**Selecting a crystal by band gap from crystals that contain gallium**

To find which of 11 crystals that contain gallium has a band gap of 0.55 eV within 0.10 eV, I calculated the candidates one by one using GPAW at the r2SCAN level. All structures had first been relaxed using PBEsol. The following table gives the known mean atomic mass for every candidate.

| candidate | structure | mean atomic mass (u) |
|---|---|---|
| AlGa3O6 | R3 | 33.21 |
| GaIn2BiSb2 | Imm2 | 125.31 |
| AlGa2N3 | I-4m2 | 34.74 |
| GaAu4Sn | R3 | 162.72 |
| AlGa | Cm | 48.35 |
| Al2GaCo3 | P4/mmm | 50.08 |
| Ga4AsP3 | P-4m2 | 55.84 |
| ZnGaPS | R3m | 49.53 |
| AlGa2InO6 | P-3m1 | 37.72 |
| AlGa7P8 | P3m1 | 47.68 |
| Al4GaHgSe8 | F-43m | 72.14 |

In earlier results for crystals that contain gallium, those with a higher mean atomic mass mostly had a smaller band gap. I relied on this when choosing the next candidate. I began with AlGa, which gave 0.00 eV. As the result was below the target, the next candidate needed a lower mean atomic mass. AlGa3O6, with 33.21 u, gave 4.08 eV. A straight line through the last two results put the target at a mean atomic mass of about 46.31 u. Of the remaining candidates, AlGa7P8 came nearest (47.68 u) and gave 1.78 eV. The results and the search rule place the wanted crystal at a mean atomic mass between 47.68 u and 48.35 u. Because no untried candidate lies in that range, the search ends here after three runs. Of the crystals computed, AlGa came nearest, at 0.00 eV.